## Which biaxial strain in the (001) plane gives PbTe (NiAs type) the right volume per atom

Here we're looking for the biaxial strain in the (001) plane that gives PbTe (NiAs type) a volume per atom of 33.83 Å³, within 0.09 Å³. The calculations are done with revPBE0 in VASP. We can only run it at -4.5, -3, -1.5 and 0 %, so those are the settings to pick from.

First try: 0 %, which gives 35.78 Å³. The value so far is too high, and we know that stretching a crystal usually gives it more volume. That points us to -1.5 %, which gives 35.15 Å³. A linear estimate based on the last two runs says about -4.6 %. The nearest setting we have is -4.5 %, giving 33.88 Å³. This is close enough to 33.83 Å³, within the tolerance, so the search is done after three runs.